Matching a wanted shear modulus within crystals that contain fluorine

We are looking among 8 crystals that contain fluorine for one with a shear modulus of 20.11 GPa, give or take 2.00 GPa. Each candidate is calculated separately with vdW-DF-C09 in SIESTA. Here is the volume per atom of each candidate, as found in earlier calculations.

```
candidate            volume per atom (Å³)
KNaZn2F6 (Fm-3m)                     13.1
CaSiF6 (Fm-3m)                       15.3
HfNF (half-Heusler)                  11.3
YH2F (P4/mmm)                        19.3
ZrNF (half-Heusler)                  11.5
CsKMg2F6 (Fm-3m)                     13.9
Cs2ClF (P4/mbm)                      29.4
Cs2BrF (P4/mbm)                      32.3
```

Among crystals that contain fluorine, a larger volume per atom has mostly gone with a lower shear modulus in earlier results. That guides which candidate we try. Starting with CaSiF6, we get 27.64 GPa. That is too high, so the next pick has a larger volume per atom: YH2F, at 19.3 Å³. It gives 19.75 GPa. That is close enough to 20.11 GPa. This crystal is the answer, and the search took two runs.